This section searches 12 crystals that contain zinc for one whose volume per atom is 13.664 Å³, within 0.600 Å³. Each candidate is calculated separately with PBE in SIESTA 5.4.2.

For each candidate, the mean atomic mass is known in advance. The values are:

\begin{tabular}{lr}
\hline
candidate & mean atomic mass (u) \\
\hline
CaZn2N2 (P-3m1) & 39.8 \\
Zn8Te3Se2S3 (Pm) & 72.5 \\
Zn3Cd2O5 (Imm2) & 50.1 \\
CaZnW2O8 (P2) & 50.1 \\
TiZn2SnO6 (R3) & 39.3 \\
Mg3Zn3Hg2Se4S4 (P1) & 69.6 \\
ZnSi2GeP4 (I-4) & 39.8 \\
ZnIn2SnO4 (P-3m1) & 59.7 \\
CaZn2Sb2 (P-3m1) & 82.9 \\
ZnAl2Se4 (I-4) & 62.2 \\
ZnCr2O4 (I4\_1/amd) & 33.3 \\
MgZn5Sn2Te8 (P3m1) & 100.6 \\
\hline
\end{tabular}

Earlier results for crystals that contain zinc show that a higher mean atomic mass mostly goes with a larger volume per atom. This tendency guided the choice of candidates.

1. The search begins with Zn8Te3Se2S3, which gives 24.922 Å³.
2. Since the result is too high, CaZn2N2 is chosen next for its lower mean atomic mass of 39.8 u. Its calculated value is 12.593 Å³.
3. To raise the result, a candidate with a higher mean atomic mass is selected: Zn3Cd2O5 (50.1 u), giving 13.990 Å³.

Its value lies within the tolerance, and it is thus the crystal sought.